## A crystal with a chosen elastic constant C44 among crystals of space group R3m

Which of 12 crystals of space group R3m has an elastic constant C44 of 54.40 GPa, within 4.00 GPa? Each candidate is calculated in turn. The calculations use SevenNet-l3i5 in SevenNet. For each candidate, the mean nearest-neighbour distance is known from previous calculations. The table collects these values.

| candidate | mean nearest-neighbour distance (Å) |
|---|---|
| SiC | 1.895 |
| AlGa2In2P5 | 2.412 |
| InTlSeS | 2.866 |
| Ge4Sn5C | 2.517 |
| WMoC | 2.124 |
| Hf2TaNb2C5 | 2.264 |
| BaTiO3 | 2.061 |
| Mg3ScGaO6 | 1.991 |
| Si3Sn7 | 2.670 |
| InCdSbSe | 2.747 |
| Nb2AlCo7Mo3 | 2.471 |
| TiSi4C5 | 1.911 |

Among crystals of space group R3m, a larger mean nearest-neighbour distance mostly goes with a lower elastic constant C44. Earlier results show this. The choice of candidate follows from it.

The search starts with Si3Sn7. The result is 13.42 GPa. This lies below the target. The search moves to a smaller mean nearest-neighbour distance. The candidate is AlGa2In2P5 (2.412 Å), and it gives 31.19 GPa. The last two results suggest, on a straight line, a mean nearest-neighbour distance of about 2.075 Å. The nearest candidate still open is BaTiO3 (2.061 Å). Its result is 28.85 GPa. With BaTiO3, the result drifted away from the target. So the mean nearest-neighbour distance is only a rough guide. The search goes on. To raise the value, we pick a crystal with a smaller mean nearest-neighbour distance, SiC at 1.895 Å. It gives 107.18 GPa. Linear estimate: the target lies at a mean nearest-neighbour distance of about 2.007 Å. Among those left, Mg3ScGaO6 is closest, with 1.991 Å. It gives 56.78 GPa. The match is found. The search ends here, after five runs.